Search over thickness of a film with (001) faces for a wanted work function of Ga (Cmce)

The question was at which thickness of a film with (001) faces the work function of Ga (Cmce) reaches 4.184 eV, within 0.006 eV. It was answered by calculations with PBEsol in GPAW 26.7.0. The answer has to be looked for among 6.7, 9, 11.2 and 13.4 Å, since runs are possible at these settings only.

A first run was made at 11.2 Å and gave 4.148 eV. Too low a value was obtained, and one run does not show which way to go. A second run at 9 Å gave 4.184 eV. This agrees with the target of 4.184 eV within the tolerance. In total, two runs were made.